A substitution energy of 3.777 eV, with a tolerance of 0.200 eV, is to be found among 9 point defects in crystals that contain aluminium. Each candidate is calculated separately with MACE-MPA-0 in MACE 0.3.16.

The following table lists the previously calculated distance to the site's neighbours of each candidate.

```
candidate,crystal structure,defect,mean distance to neighbours (Å)
GaAlN2,P3m1,"Sn-doped, cell of 32 atoms",2.0635
Zr10Al3Sb3,P-62m,"Ge-doped, cell of 32 atoms",3.0294
Ta3AlC2,P6_3/mmc,"Si-doped, cell of 48 atoms",2.9407
AlBSb2,R3m,"Zn-doped, cell of 28 atoms",2.6761
MgAl2Cu,Cmcm,"Co-doped, cell of 32 atoms",2.5341
AlInCu2O4,P2/m,"N-doped, cell of 32 atoms",1.9959
AlN,rock salt,"Pb-doped, cell of 54 atoms",2.1753
AlAs,zinc blende,"Li-doped, cell of 32 atoms",2.4872
TaNb3Al12,Pmmm,"V-doped, cell of 32 atoms",2.7640
```

The choice was guided by a trend seen in earlier results for point defects in crystals that contain aluminium: a larger distance to the site's neighbours mostly comes with a lower substitution energy.

1. The search begins with Si-doped Ta3AlC2. Its substitution energy comes out as 0.490 eV.
2. As the result is below the target, Co-doped MgAl2Cu was chosen next for its smaller distance to the site's neighbours (2.5341 Å). This gives −0.573 eV.
3. For Co-doped MgAl2Cu, the result went the wrong way despite its distance to the site's neighbours. Other factors besides distance to the site's neighbours clearly play a part, so further candidates are calculated. To bring the result up, N-doped AlInCu2O4 was tried, having a smaller distance to the site's neighbours of 1.9959 Å. It gives 3.829 eV.

With the target of 3.777 eV matched within tolerance, the search ends at this crystal after three runs.